The question here is which share of Pt replaced by Pd gives SrPt2 (cubic Laves) a density of states near the Fermi level of 0.465 states/eV per atom, within 0.007 states/eV per atom. It is answered by a series of r2SCAN calculations in GPAW. Calculations are available only at the settings 0, 25, 50, 75 and 100 %.

At 0 %, the first calculation yields 0.523 states/eV per atom. First run: extreme setting, value too high. Only the settings on one side remain, so 50 % comes next. Result: 0.462 states/eV per atom.

Since this value is within the tolerance of the target value, no further runs are needed. Between the runs, an interpolated estimate gives about 47.5 % as the setting for exactly 0.465 states/eV per atom.